The task is to find, among 15 crystals that contain zinc, a crystal whose band gap is 2.386 eV within 0.100 eV. Calculations with r2SCAN in VASP treat one candidate after another. Before these calculations, the crystal structures had been relaxed with PBEsol. The mean atomic mass of each candidate is already known and listed below.

```
candidate     structure  mean atomic mass (u)
ZnIn2Te2Se2          C2                 101.2
HfZnCu2O4         P-3m1                  54.4
Mg3Zn4Se4S3        Imm2                  53.3
ZnNiCuAu          F-43m                  96.1
Zn3SeS2            P3m1                  56.5
ZnCr2O4        I4_1/amd                  33.3
ZnCdW2O8             P2                  56.1
YZn           CsCl type                  77.1
Y2ZnHg          Heusler                 110.9
MgZn3O4           I-42m                  35.6
Zn3GaNi3Pb         Amm2                  81.1
K6ZnS4           P6_3mc                  38.9
ZnCoO2            P-6m2                  39.1
Zn2Cd2Te2SeS       Amm2                  90.2
Sc2ZnO4             R3m                  31.3
```

The choice of candidate follows a pattern seen earlier for crystals that contain zinc. Where the mean atomic mass is higher, the band gap is mostly smaller.

Starting with Zn3GaNi3Pb, we obtain a band gap of 0.000 eV. This is too low, so a crystal with a lower mean atomic mass is next: Sc2ZnO4, with 31.3 u. It gives 3.220 eV. A straight line through the last two results puts the target at a mean atomic mass of about 44.2 u. Of the remaining candidates, ZnCoO2 comes nearest, with 39.1 u, and it gives 0.000 eV. The last two results, joined by a straight line, reach the target at a mean atomic mass of about 33.3 u. Next comes ZnCr2O4, the closest left at 33.3 u, which gives 2.292 eV. With a value this close to the target of 2.386 eV, this crystal is the answer, found after four runs.